### Locating the strain along [0001] under uniaxial stress at which ScHf3 (P6_3/mmc) attains a given uniaxial stress

Using UPET with PET-OMAD-S, we determine the strain along [0001] under uniaxial stress at which the uniaxial stress of ScHf3 (P6_3/mmc) comes to -1.1 GPa, allowing a tolerance of 0.2 GPa. Runs are limited to -1.6, -0.8, +0.8 and +1.6 %, and no intermediate settings are available.

At +0.8 %, the starting point, the result is 1.0 GPa. Physically, more stretching needs more tensile stress. As the value so far is too high, the next run was made with -1.6 %, which yields -2.1 GPa. A straight line through the last two runs reaches the target at about -0.83 %. The nearest available setting is -0.8 %, which gives -1.1 GPa. The result is within the tolerance of the target value, so no further runs are needed.